Among 13 crystals of two elements, we look for a minimum direct gap of 8.29 eV within 0.20 eV. Candidates are run one after another, with LDA in the unnamed plane-wave code.

For all candidates, the mean atomic mass is known in advance:

```json
[
  {"candidate": "SiC (wurtzite)", "mean atomic mass (u)": 20},
  {"candidate": "CdTe (zinc blende)", "mean atomic mass (u)": 120},
  {"candidate": "BAs (zinc blende)", "mean atomic mass (u)": 43},
  {"candidate": "YN (rock salt)", "mean atomic mass (u)": 51},
  {"candidate": "InP (zinc blende)", "mean atomic mass (u)": 73},
  {"candidate": "HfO2 (fluorite)", "mean atomic mass (u)": 70},
  {"candidate": "Al2O3 (corundum)", "mean atomic mass (u)": 20},
  {"candidate": "SiC (P6_3mc)", "mean atomic mass (u)": 20},
  {"candidate": "SiC (zinc blende)", "mean atomic mass (u)": 20},
  {"candidate": "ZnS (wurtzite)", "mean atomic mass (u)": 49},
  {"candidate": "BN (wurtzite)", "mean atomic mass (u)": 12},
  {"candidate": "MgS (rock salt)", "mean atomic mass (u)": 28},
  {"candidate": "BeS (zinc blende)", "mean atomic mass (u)": 21}
]
```

Among crystals of two elements, mean atomic mass and minimum direct gap mostly move in opposite directions: a higher mean atomic mass tends to mean a smaller minimum direct gap. This guides our choice.

We start with SiC (P6_3mc), which gives 3.31 eV. Too low. Next is BN, whose mean atomic mass is lower, at 12 u. The result is 8.29 eV. That is the crystal we were after. The search ends.